For Ta2VC3 (Immm), we look for the biaxial strain in the (100) plane that brings the density to 11.6 g/cm³, within 0.1 g/cm³. The runs are done with PBEsol in VASP 6.6.1. Runs can only be done at -2.4, -1.2, 0, +1.2 and +2.4 %. Nothing in between is available.

We start at 0 % and obtain 12.0 g/cm³. We know that stretching a crystal usually lowers its density. With the value so far too high, the next setting to try is +1.2 %. It gives 11.8 g/cm³. Joining the last two results by a straight line gives about +2.4 % for the target. At +2.4 %, the nearest setting, the result is 11.6 g/cm³. The target of 11.6 g/cm³ is met within the tolerance, and the search finishes after three runs.